The aim is a minimum direct gap of 0.711 eV (tolerance 0.020 eV) for Ti2Pt2SiGe (P-4m2), to be reached by adjusting the strain along [100] under uniaxial stress. All runs are carried out with CP2K at the PBE level. Runs are limited to the following settings: -3.6, -2.4, -1.2 and 0 %.

A first calculation is made at -1.2 %, with the result 0.836 eV. As the result is too high and a single run does not indicate the direction, a second calculation is performed at -3.6 %, yielding 0.681 eV. Between -3.6 % and -1.2 % the target must be crossed, so -2.4 % is taken next, with the result 0.760 eV. The search ends without a suitable setting. The neighbouring settings -3.6 % and -2.4 % give results on either side of the target, 0.711 eV, and both lie outside the tolerance. The nearest result, 0.681 eV, belongs to -3.6 %. Linear interpolation places the target at about -3.1 %.

In the table below, each run is given in the order in which it was performed.

```
strain (%)  minimum direct gap (eV)
-1.2                          0.836
-3.6                          0.681
-2.4                          0.760
```